The search looked for a Young's modulus of 80 GPa, within 10 GPa, among 8 crystals of the Cu3Au type that contain palladium. Each candidate was calculated in turn in the unnamed code at the PBEsol level. The formation energy of each candidate, known from earlier calculations, was as follows.

<table>
<tr><th>candidate</th><th>formation energy (eV/atom)</th></tr>
<tr><td>PdRu3</td><td>0.2295</td></tr>
<tr><td>InPd3</td><td>-0.4428</td></tr>
<tr><td>PdIr3</td><td>0.1812</td></tr>
<tr><td>Cd3Pd</td><td>-0.2362</td></tr>
<tr><td>Au3Pd</td><td>-0.0750</td></tr>
<tr><td>Ni3Pd</td><td>0.0376</td></tr>
<tr><td>PdPt3</td><td>-0.0281</td></tr>
<tr><td>NiPd3</td><td>0.0372</td></tr>
</table>

Earlier results for crystals of the Cu3Au type that contain palladium showed that those with a higher formation energy mostly had a higher Young's modulus, and this guided the choice of candidates.

The search began with PdPt3, which gave 196 GPa.

The value lay above the target, so Au3Pd, with a lower formation energy (-0.0750 eV/atom), followed. It gave 86 GPa.

The search ended here, since this was the crystal that had been sought.